**Finding the biaxial strain in the (001) plane that gives ZrAl3 (I4/mmm) a target mean nearest-neighbour distance**

Which biaxial strain in the (001) plane gives ZrAl3 (I4/mmm) a mean nearest-neighbour distance of 2.7744 Å, to within 0.0050 Å? Runs with r2SCAN in the unnamed plane-wave code settle the question. For this task, you pick your runs from -2, -1, 0, +1 and +2 % and from nothing else.

A first calculation at 0 % gives 2.8297 Å. The current value is too high. From physics we know that stretching a crystal usually moves its atoms apart, so -1 % is the sensible next choice. It yields 2.8013 Å. A straight line through the last two runs reaches the target at about -1.9 %. The nearest available setting is -2 %, which gives 2.7729 Å. This lies within the tolerance, so the search stops.